Dependence of the film height of GeSn3Se7S (single layer) on biaxial strain in its plane

Target: film height of GeSn3Se7S (single layer) equal to 3.313 Å ± 0.005 Å, varying the biaxial strain in its plane. Method: MACE-MPA-0, run in MACE 0.3.16. Only the settings -1, 0, +1 and +2 % can be computed.

Run 1: at 0 %, result 3.279 Å.

The value is below the target. To find which way the setting must move, a second run is made at -1 %, which gives 3.315 Å. At -1 %, with 3.315 Å, the target of 3.313 Å is met after two runs.